For LuPb2AsO6 (P4/mmm), the pressure was sought at which the volume per atom equalled 12.29 Å³ to within 0.07 Å³. All runs used PBEsol in VASP 6.6.1. No runs could be made outside the settings 0, 5, 10, 15 and 20 GPa.

The search started at 10 GPa, which gave 12.58 Å³.
Because pressure lowers the volume per atom, and because the value so far was too high, the search continued with 15 GPa. This run gave 12.27 Å³.
The tolerance was met, and the search ended here.